Using PBEsol in the unnamed code, candidates from 8 films that contain mercury are calculated one after the other until one has an ionisation energy within 0.04 eV of 4.86 eV.

Earlier calculations already give the band gap of every candidate, listed below.

```
candidate	crystal structure	film	band gap (eV)
HgGeS(11-20)	–	9 Å, Ge at the surface	0.5
CdHgTeSe(11-20)	R3m	8.9 Å	0.8
Zn2CdHg3Se3S3(10-10)	P31m	6.2 Å	1.7
ZnCd2Hg2S5(010)	Cm	6.1 Å	1.4
Zn4HgTe2Se3(11-20)	R3m	4.2 Å	2.1
ZnHg4Te4Se(11-20)	R3m	6.7 Å	0.8
Mg2Zn2HgSe5(100)	I-4m2	4.1 Å	1.8
AlAgHg2S4(100)	I-42m	5.8 Å	2.0
```

Guiding the choice: in earlier results for films that contain mercury, those with a larger band gap mostly had a higher ionisation energy. A first calculation on Zn4HgTe2Se3(11-20) returns 5.53 eV. Above target, so the next pick is ZnCd2Hg2S5(010), whose band gap, 1.4 eV, is smaller. Result: 5.75 eV. ZnCd2Hg2S5(010) moves the value away from the target, contrary to the rule of thumb. The band gap alone does not decide the outcome, so the search continues. With the value too high, HgGeS(11-20) comes next for its smaller band gap of 0.5 eV, and it gives 4.88 eV. That matches the target within tolerance, and the search ends with this crystal.